# On the choice of biaxial strain in the (0001) plane for a specified density in SnPb2I6 (P3m1)

For SnPb2I6 (P3m1), the biaxial strain in the (0001) plane is sought at which the density equals 5.469 g/cm³ within a tolerance of 0.010 g/cm³. The calculations use rev-vdW-DF2 in VASP 6.6.1. At settings other than 0, +1.5, +3 and +4.5 %, no runs could be done.

The search begins at +1.5 %, where the result is 5.621 g/cm³. The current result is too high, and stretching a crystal usually lowers its density. This fixes the side on which the next setting is chosen. At +4.5 % the calculation gives 5.473 g/cm³. The deviation from the target is now within the tolerance, and the search is concluded.